Finding the biaxial strain in the (001) plane that gives NiPtRu2 (P4mm) the density I want

The aim is to locate the biaxial strain in the (001) plane for which the density of NiPtRu2 (P4mm) comes to 14.137 g/cm³ within 0.030 g/cm³, using PBE in GPAW. The calculations can only be done at -2.4, -1.2, 0, +1.2 and +2.4 %, not at values in between.

Starting at +2.4 %, the calculation yields 13.664 g/cm³.

Because stretching a crystal usually lowers its density, a result that is too low points toward +1.2 %. Running that setting gives 13.808 g/cm³.

A linear estimate from the last two results points to roughly -1.5 %. Running at -1.2 %, the nearest setting to that, gives 14.125 g/cm³.

This is close enough to the target of 14.137 g/cm³, and the search ends after three runs.